In this example, the question is at which biaxial strain in the (100) plane the density of W2Mo2Se7S (Cm) reaches 8.21 g/cm³, within 0.02 g/cm³. To answer it, we run calculations with PBE+D3(BJ) in the unnamed plane-wave code. Before you choose, check which settings are available. The calculations exist only for -1.5, -0.75, 0, +0.75 and +1.5 %.

Starting at 0 %, the result is 8.12 g/cm³.
So far the value is too low. Since stretching a crystal usually lowers its density, the next setting should lie on the side this points to, so we try -0.75 %. It gives 8.22 g/cm³.
This result is close enough to the target of 8.21 g/cm³, and the search stops here after two runs.
For a finer answer, interpolation between the runs puts exactly 8.21 g/cm³ at roughly -0.675 %.